### Searching crystals that contain niobium for a given longitudinal speed of sound

Let's find a crystal among 9 crystals that contain niobium whose longitudinal speed of sound is 8.6 km/s, within 0.1 km/s. We run UPET 0.3.1 with PET-MAD-S 1.6 on one candidate at a time.

To guide the choice we have the mean atomic mass for all candidates, as listed here.

```
candidate  structure  mean atomic mass (u)
TiTa2NbC4       P2/m                    69
K6NbAsSe8         R3                    65
Zr2TaNbN4      P-6m2                    64
Ti3NbSi4          Pm                    44
HfNbN2      P6_3/mmc                    75
Ti2Nb2CN3     I4/mmm                    42
NbVB4           Immm                    31
NbV2CN2           Pm                    39
Nb4CN2         I-4m2                    59
```

Earlier results for crystals that contain niobium show that those with a higher mean atomic mass mostly have a lower longitudinal speed of sound, and we use this to guide the choice.

1. First up is TiTa2NbC4, with a longitudinal speed of sound of 6.6 km/s.
2. As the result falls short of the target, Ti3NbSi4, with a lower mean atomic mass of 44 u, is calculated next and gives 7.7 km/s.
3. This is below the target. The next crystal is NbV2CN2, whose mean atomic mass of 39 u is lower. It gives 8.6 km/s.

That settles it: this is the crystal we were looking for, found after three runs.